# Picking out one of the crystals of the CsCl type with a given density

Among 11 crystals of the CsCl type, which one has a density of 9.47 g/cm³, within 0.30 g/cm³? We calculate the density one candidate at a time with LDA in VASP.

The table below gives the mean atomic mass, which we already have for each candidate.

| candidate | mean atomic mass (u) |
|---|---|
| HfRu | 139.78 |
| AsTe | 101.26 |
| MnS | 43.50 |
| LaBi | 173.94 |
| RbBi | 147.22 |
| TiRu | 74.47 |
| ScPt | 120.02 |
| CsH | 66.96 |
| ZrRu | 96.15 |
| SnSe | 98.84 |
| NaH | 12.00 |

So, going by earlier results for crystals of the CsCl type, a higher mean atomic mass mostly means a higher density, and that is how the candidate is chosen. We start with MnS, and its density comes out as 4.36 g/cm³. We're below the target, so we pick ScPt, whose mean atomic mass of 120.02 u is higher. That gives 11.77 g/cm³. Following a straight line through the last two results lands at a mean atomic mass near 96.27 u. ZrRu, at 96.15 u, is the nearest remaining match, and it gives 9.65 g/cm³. That matches the target of 9.47 g/cm³, so this is the crystal the search was after.